# Tuning the density of Ge2N2O (Cmc2_1) by strain along [010] under uniaxial stress

At which strain along [010] under uniaxial stress does the density of Ge2N2O (Cmc2_1) come to 4.77 g/cm³, to within 0.01 g/cm³? Calculations with LDA in CP2K are used to find out. Settings other than -2, -1, 0, +1 and +2 % cannot be run.

Run 1 at 0 % gives 4.73 g/cm³. Given that the present value is too low and that stretching a crystal usually lowers its density, the appropriate next setting is -2 %. It gives 4.81 g/cm³.

A linear estimate from the last two points puts the target near -1.0 %. The run at -1 %, the closest available setting, gives 4.77 g/cm³. This meets the target of 4.77 g/cm³ within the tolerance, and the search stops here.